# Search among films that contain magnesium for a target work function

The question was which of 12 films that contain magnesium has a work function of 4.027 eV, within 0.040 eV. We calculated the work function for one candidate at a time with PBEsol in VASP. Values of mean nearest-neighbour distance for all candidates were available from earlier calculations:

| candidate | crystal structure | film | mean nearest-neighbour distance (Å) |
|---|---|---|---|
| MgNi4S6(0001) | R-3 | 16.0 Å | 2.2572 |
| MgFeCuMo(110) | P4mm | 7.5 Å | 2.5081 |
| LaCeMg2(110) | Heusler | 5.4 Å | 3.1679 |
| MgAl(10-10) | R-3m | 5.3 Å | 2.7919 |
| Mg3Al4In2Cu3(001) | – | 11 Å, In at the surface | 2.5779 |
| MgZrGaRu(110) | F-43m | 6.8 Å | 2.7021 |
| LaMgAg2(110) | Heusler | 5.0 Å | 2.8751 |
| MgCr4Al(110) | – | 8 Å, Mg at the surface | 2.3134 |
| MgCdPtSi(10-10) | – | 7 Å, Cd at the surface | 2.5628 |
| CaMgSi(11-20) | P-6m2 | 9.1 Å | 2.7848 |
| LuMg(11-20) | WC type | 9.8 Å | 3.2100 |
| MgSc6Zn2Al3(110) | – | 7 Å, Zn at the surface | 2.8893 |

For films that contain magnesium, earlier results indicated that the work function is mostly smaller where the mean nearest-neighbour distance is larger. The choice was guided by this.

First calculated was LaCeMg2(110), with a work function of 3.470 eV.

The value was below the target. We moved to a smaller mean nearest-neighbour distance and took MgSc6Zn2Al3(110) (2.8893 Å), which gave 3.882 eV.

Following a straight line through the last two points, we aimed for a mean nearest-neighbour distance of about 2.7912 Å. The nearest remaining crystal, MgAl(10-10) at 2.7919 Å, gave 3.947 eV.

The last two results, on a straight line, pointed to a mean nearest-neighbour distance of about 2.6720 Å. Among those left, MgZrGaRu(110) (2.7021 Å) was nearest. Its result was 4.038 eV.

This crystal met 4.027 eV, which ended the search after four runs.